At what biaxial strain in the (001) plane does the volume per atom of Mn3GaN (Pm-3m) come to 10.87 Å³? A result within 0.01 Å³ is accepted, and each run is made with PBE in Quantum ESPRESSO. Only a limited set of settings is available for the calculations, namely 0, +0.5, +1 and +1.5 %.

First, the calculation is carried out at +1.5 %. The result is 10.95 Å³.

The next setting is fixed by the observation that stretching a crystal usually gives it more volume. As the present value is too high, the run is made at +1 %. It gives 10.87 Å³. Since this lies within the tolerance, no further run is needed.